**A target band gap among crystals that contain silicon**

This search goes through 9 crystals that contain silicon to find a band gap of 3.84 eV, within 0.20 eV. One candidate is calculated at a time, using HSE06 in the unnamed code. Before these calculations, the structures had been relaxed with PBEsol.

The mean atomic mass of every candidate is known beforehand:

| candidate | mean atomic mass (u) |
|---|---|
| Zr2TiPtSi4 (Pm) | 67 |
| ZrPtSi (Pnma) | 105 |
| TiTaSiC3 (Imm2) | 49 |
| WSiO5 (Pm) | 42 |
| TiSi2O6 (C222) | 22 |
| ZrSi3O8 (P3m1) | 25 |
| HfNiSi (half-Heusler) | 88 |
| HfSiGeSnO8 (Imm2) | 44 |
| Si3Ge (P2_1/m) | 39 |

Previous results for crystals that contain silicon suggest a link: a higher mean atomic mass mostly comes with a smaller band gap. The choice of candidates follows this. For a start, TiTaSiC3 is taken. Its band gap is 0.00 eV. Too low. The search moves to a lower mean atomic mass and takes TiSi2O6 (22 u). Its result is 6.02 eV. Since the value is too high, HfSiGeSnO8 is chosen next for its higher mean atomic mass, 44 u. It gives 3.80 eV. That matches the target of 3.84 eV, so this is the crystal sought. The search stops here.